We want to find the strain along [0001] under uniaxial stress at which the mean nearest-neighbour distance of SiSn3 (P3m1) comes to 2.652 Å, to within 0.001 Å, and use PBEsol calculations in GPAW for this purpose. It is worth keeping in mind that the runs are limited to a fixed set of settings, namely -2.25, -1.5, -0.75 and 0 %.

A first calculation at 0 % yields 2.657 Å.

Our current result is too high. We know from physics that stretching a crystal usually moves its atoms apart. This points to -1.5 % as the next setting, and the calculation gives 2.646 Å.

A straight line through the last two runs reaches the target at about -0.68 %. The nearest setting available is -0.75 %, which gives 2.651 Å.

Since this lies within the tolerance, no further runs are needed. In total the search took three runs.